## Tuning the mean nearest-neighbour distance of MnSnO3 (R3c) by changing the biaxial strain in the (0001) plane

Suppose we need the mean nearest-neighbour distance of MnSnO3 (R3c) to be 2.096 Å, to within 0.002 Å. At which biaxial strain in the (0001) plane does that happen? Calculations with SevenNet-l3i5 in SevenNet can tell us. You cannot pick any value you like here. Runs are possible at -2, -1, 0, +1 and +2 %, and at no other settings.

Starting at +2 %, the result is 2.107 Å. So far the value is too high. Since stretching a crystal usually moves its atoms apart, the next setting should lie on the side this points to, so we try 0 %. It gives 2.088 Å. Next, we draw a straight line through the last two points. It meets the target near +0.8 %, so we run at +1 %, the closest setting, and get 2.097 Å. This result is close enough to the target of 2.096 Å, and the search stops here after three runs.

Below, each run from the steps above appears once, in the same order as in the text.

```
strain (%)  mean nearest-neighbour distance (Å)
2                                         2.107
0                                         2.088
1                                         2.097
```